The aim is to find the biaxial strain in the (0001) plane at which the mean nearest-neighbour distance of Si3SnC4 (P3m1) equals 1.921 Å to within 0.001 Å. Calculations were performed with PBEsol in the unnamed code. Calculations are available only at -3, -1.5, 0, +1.5 and +3 %.

The search starts at 0 %, with a result of 1.908 Å. It is known that stretching a crystal usually moves its atoms apart. As the value so far is too low, the next run used +1.5 % and yielded 1.915 Å. Drawing a straight line through the last two points places the target at about +2.8 %. The run at +3 %, the nearest available setting, gives 1.921 Å. This meets the target within the tolerance, so the search terminates.